Which of the crystals of four elements reaches a given net spin moment per atom

Which of 11 crystals of four elements has a net spin moment per atom of 0.430 μB, within 0.040 μB? This is answered by calculating the net spin moment per atom of one candidate at a time, with optB88-vdW in VASP. All crystal structures in this set come from an earlier relaxation with PBEsol.

The table below lists the density of states near the Fermi level of each candidate, taken from earlier calculations.

```
candidate    structure  DOS within 0.2 eV of the Fermi level (states/eV per atom)
Mn3Co3Ni2N2       Pmmm                                                      0.954
NbMnSi2Pb2        C2/m                                                      0.632
MnCo3Si3Pb          R3                                                      0.577
Sr2ZrRuO6         I4/m                                                      0.270
BaNbMnSb2        I-4m2                                                      0.555
Mn2ZnNi4Si        R-3m                                                      0.629
FeCoNiPt          Pmmm                                                      0.684
NbCrCN             R3m                                                      0.383
HfMnSi2Pb2        C2/m                                                      0.636
Fe2CoNi4Pd        Pmmm                                                      0.678
Fe2CoNi4Pt        Pmmm                                                      0.683
```

The choice of candidates is guided by earlier results for crystals of four elements. In these, a higher density of states near the Fermi level has mostly come with a larger net spin moment per atom.

1. The search starts with Mn3Co3Ni2N2, whose net spin moment per atom turns out to be 1.104 μB.
2. Too high, so the next choice is Fe2CoNi4Pt, whose density of states near the Fermi level is lower (0.683 states/eV per atom). The result is 1.261 μB.
3. Against the rule of thumb, the result moved away from the target with Fe2CoNi4Pt. The density of states near the Fermi level does not account for everything, so the search goes on. To bring the result down, the search picks a crystal with a lower density of states near the Fermi level: NbCrCN (0.383 states/eV per atom). It gives 0.463 μB.

With this result the search is complete. It took three runs in total.